The question here is which of 14 films with (001) faces has an electron affinity of 2.99 eV, to within 0.20 eV. I calculated the electron affinity of the candidates one after another with PBE, using SIESTA 5.4.2. Earlier calculations provide the band gap for each of the candidates. These values are collected in the table below.

| candidate | crystal structure | film | band gap (eV) |
|---|---|---|---|
| HfTiO4(001) | P2/c | 5.1 Å | 2.81 |
| BaWO4(001) | I4_1/a | 6.5 Å | 4.55 |
| Ba2SnO4(001) | I4/mmm | 13.3 Å | 2.28 |
| Al2O3(001) | C2/m | 22.0 Å | 2.81 |
| TaInO4(001) | – | 8 Å, O at the surface | 2.31 |
| Ge2Sn3O10(001) | – | 8 Å, Ge at the surface | 0.32 |
| HfSiO4(001) | P2_1/c | 5.0 Å | 3.43 |
| TiCu4S4(001) | I-42m | 5.3 Å | 0.76 |
| SnO2(001) | – | 8 Å, Sn at the surface | 0.25 |
| Ge(001) | diamond | 11.5 Å, H-capped | 0.80 |
| CaS(001) | rock salt | 8.5 Å | 2.57 |
| Si3Ge(001) | Cmcm | 3.9 Å, H-capped | 2.19 |
| Hf5Se2O8(001) | – | 13 Å, Se at the surface | 2.05 |
| VMnO4(001) | P2_1/c | 4.9 Å | 0.87 |

For films with (001) faces, previous results indicate that the electron affinity is mostly smaller when the band gap is larger. This guided my selection. I started the search with Ge2Sn3O10(001), whose electron affinity came out as 6.91 eV. The result lies above the target, which calls for a larger band gap. I took HfSiO4(001), at 3.43 eV, and its calculation gave 2.53 eV. The result lies below the target, which calls for a smaller band gap. I took HfTiO4(001), at 2.81 eV, and its calculation gave 3.08 eV. This crystal is therefore the one I was looking for.